Using optB88-vdW in CP2K 2026.2, runs at several settings of the share of Ge replaced by C are made until the volume per atom of SiGe (zinc blende) lies within 0.600 Å³ of 13.299 Å³. Calculations are available only at 0, 25, 50, 75 and 100 %.

The first run, at 25 %, gives 18.623 Å³. This is too high, and one run does not show in which direction to go, so a second run is made at 75 %. It gives 12.928 Å³. This run is within the tolerance, and the search concludes after two runs.